## Matching the work function to a target across films that contain tin

One of 8 films that contain tin is wanted whose work function is 4.08 eV within 0.03 eV. The work function comes from PBE runs in the unnamed code, one crystal per run.

Previous calculations provide the mean nearest-neighbour distance for each candidate, shown in the table.

| candidate | crystal structure | film | mean nearest-neighbour distance (Å) |
|---|---|---|---|
| InAuPdSn(11-20) | – | 8 Å, In at the surface | 2.744 |
| Si2Ge3Sn2C(010) | Cm | 9.7 Å | 2.253 |
| TaSi2SnC2(11-20) | P3m1 | 4.7 Å | 2.003 |
| Si3Ge4Sn2C(010) | Imm2 | 6.0 Å | 2.372 |
| Ga4AuPtSn4(010) | – | 12 Å, Ga at the surface | 2.740 |
| Si3Ge2Sn2C3(11-20) | R3m | 5.4 Å | 1.993 |
| CuAuSn2(010) | Imm2 | 5.3 Å | 2.681 |
| AlIn5Sn(100) | – | 12 Å, Sn at the surface | 3.051 |

Among films that contain tin, a larger mean nearest-neighbour distance has mostly gone with a smaller work function in earlier results, and the search uses this.

The first candidate is CuAuSn2(010), with a work function of 4.34 eV. Since that is too high, AlIn5Sn(100), with a larger mean nearest-neighbour distance of 3.051 Å, is next. Result: 3.96 eV. The value falls short of the target, so the next candidate has a smaller mean nearest-neighbour distance. InAuPdSn(11-20), at 2.744 Å, gives 4.17 eV. The search for the target of 4.08 eV ends without a result. Based on the results and the guiding rule, the mean nearest-neighbour distance should be between 2.744 Å and 3.051 Å. None of the untried candidates has a value there. The best result was 4.17 eV, for InAuPdSn(11-20).